## Setting the longitudinal speed of sound of SrCl2 (fluorite) by share of Sr replaced by Ba

This memo tracks a search on SrCl2 (fluorite). The share of Sr replaced by Ba is varied until the longitudinal speed of sound is 4.094 km/s within 0.020 km/s. All runs use PBEsol in Quantum ESPRESSO. The run grid is fixed at 0, 25, 50, 75 and 100 %. Points between these settings cannot be run.

Start at 0 %. Result: 4.242 km/s. The first run used a setting at the end of the range. Its result was too high. Only settings on one side remain. The next run uses 50 %. It gives 3.972 km/s.

A straight line through the last two runs reaches the target at about 27 %. The nearest available setting is 25 %. It gives 4.093 km/s. This falls within the tolerance, and the search is done.